One by one, 8 crystals of space group I-42d that contain phosphorus can be calculated with PBEsol in the unnamed code. The question is which of them has an elastic constant C44 of 45 GPa, within 1 GPa.

Earlier calculations give the mean nearest-neighbour distance of each candidate, as listed below.

| candidate | mean nearest-neighbour distance (Å) |
|---|---|
| ZnGeP2 | 2.3362 |
| Ga2AsP | 2.3819 |
| In2AsP | 2.5709 |
| CdPbP2 | 2.5654 |
| AgPN2 | 1.8237 |
| AlInP2 | 2.4124 |
| MgSiP2 | 2.3216 |
| Ga2SbP | 2.4376 |

Earlier results for crystals of space group I-42d that contain phosphorus show that those with a larger mean nearest-neighbour distance mostly have a lower elastic constant C44. This guides the choice of the next candidate.

We begin with AgPN2. Its elastic constant C44 comes out as 105 GPa. The value is above the target, so the next choice is Ga2SbP, with a larger mean nearest-neighbour distance of 2.4376 Å, and it gives 52 GPa. The last two results, taken along a straight line, suggest a mean nearest-neighbour distance of about 2.5187 Å. Among the remaining candidates, CdPbP2 with 2.5654 Å lies closest. Its result is 34 GPa. With a target of 45 GPa, the search comes up empty. Judging by the results and the rule that shaped the search, a suitable crystal would need a mean nearest-neighbour distance between 2.4376 Å and 2.5654 Å. Among the candidates not yet tried, none lies in that band. The nearest result remains that of Ga2SbP, at 52 GPa.